At which biaxial strain in the (010) plane does the density of TiTaNb2C4 (P2/m) come to 8.75 g/cm³, to within 0.01 g/cm³? This is answered here by r2SCAN calculations using VASP 6.6.1. Only the settings -0.8, 0, +0.8 and +1.6 % can be used for runs.

The search is begun at -0.8 %, where 8.85 g/cm³ is found. So far the value is too high. It is known that stretching a crystal usually lowers its density, and the search is therefore moved to +0.8 %, where 8.65 g/cm³ results.

From a straight line through the two latest points, the target is expected at about 0.00 %. A run at 0 %, the nearest possible setting, gives 8.75 g/cm³. The tolerance is met, and no further runs are needed. In all, three runs were made.